Calculations with SevenNet-l3i5 in SevenNet 0.13.0, made for one candidate at a time, are to find which of 9 crystals that contain gallium has a formation energy of −0.6834 eV/atom, within 0.0200 eV/atom. Previous calculations provide the volume per atom for all candidates.

```json
[
  {"candidate": "AlGaBN3", "structure": "P3m1", "volume per atom (Å³)": 9.40},
  {"candidate": "GaIn5N6", "structure": "Cm", "volume per atom (Å³)": 15.34},
  {"candidate": "AlGa4AsP4", "structure": "R3m", "volume per atom (Å³)": 21.31},
  {"candidate": "YGaInN3", "structure": "I4mm", "volume per atom (Å³)": 12.93},
  {"candidate": "Y2AlGaN4", "structure": "Pm", "volume per atom (Å³)": 14.87},
  {"candidate": "Al3Ga3Ni2Pt2", "structure": "Pm", "volume per atom (Å³)": 15.28},
  {"candidate": "Ga3In2P5", "structure": "R3m", "volume per atom (Å³)": 23.05},
  {"candidate": "Ga2SbAs", "structure": "R3m", "volume per atom (Å³)": 26.52},
  {"candidate": "NaAlGa", "structure": "P4/nmm", "volume per atom (Å³)": 22.24}
]
```

Since earlier results for crystals that contain gallium mostly pair a larger volume per atom with a higher formation energy, the candidates are chosen accordingly.

The search starts with Y2AlGaN4, which gives −1.1072 eV/atom.

To raise the value, a crystal with a larger volume per atom is needed. NaAlGa, with 22.24 Å³, gives −0.1281 eV/atom.

The result is too high. The next candidate therefore has a smaller volume per atom: Al3Ga3Ni2Pt2, at 15.28 Å³, which gives −0.6749 eV/atom.

The result agrees with −0.6834 eV/atom within the tolerance, which identifies this crystal as the one sought.